There are 9 single layers to choose from, and the aim is an electron affinity of 4.199 eV, within 0.030 eV. Each candidate's electron affinity is computed separately at the LDA level in GPAW 26.7.0. The calculations start from structures that had been relaxed with r2SCAN. Previous calculations provide the band gap for all of the candidates. These values are given below.

| candidate | band gap (eV) |
|---|---|
| BiSbTe2S | 0.7 |
| CdI2 | 2.5 |
| Mo2TeS3 | 1.4 |
| CdBr2 | 3.3 |
| Al3Se2S | 1.9 |
| WMoS4 | 1.7 |
| WMo2Se6 | 1.4 |
| CdCl2 | 3.9 |
| GeSnSe4 | 0.2 |

The choice is guided by earlier results for single layers, in which the electron affinity is mostly smaller where the band gap is larger. The first candidate is CdI2, whose electron affinity comes out at 3.913 eV. The value lies below the target, and Al3Se2S, whose band gap of 1.9 eV is smaller, is tried next. The result is 4.190 eV. As the value lies within the tolerance of the target, this crystal is the one sought, found after two runs.